Among 12 crystals that contain gallium, we looked for one with a minimum direct gap of 1.3 eV, allowing 0.1 eV, and evaluated the candidates one by one with TASK in GPAW 26.7.0. The geometries used here come from earlier relaxations with r2SCAN.

Below, each candidate is shown with its known mean atomic mass.

```
candidate           mean atomic mass (u)
GaBAs2 (P-4m2)                      57.6
GaAuHg2Se3S (Cm)                   117.1
GaN (rock salt)                     41.9
NaGa2CuTe4 (I-42m)                  92.0
Ga2InSb3 (I-4m2)                   103.3
Al2GaInSb4 (P-4m2)                  90.7
Ga2Se3 (Cc)                         75.3
Al5Ga3As8 (Cm)                      59.0
Ga4AsP3 (P-43m)                     55.8
Ga2AsP (P3m1)                       61.3
GaAgHg2Se3S (Cm)                   106.0
GaAgSiSe4 (I-4)                     74.5
```

Earlier results for crystals that contain gallium show that those with a higher mean atomic mass mostly have a smaller minimum direct gap, which guides the choice among these candidates. A first calculation for GaAgHg2Se3S yields a minimum direct gap of 0.8 eV. Since the result is too low, we chose Al2GaInSb4, whose mean atomic mass is lower at 90.7 u, and obtained 1.3 eV. This is within the tolerance, so the crystal sought has been found after two runs.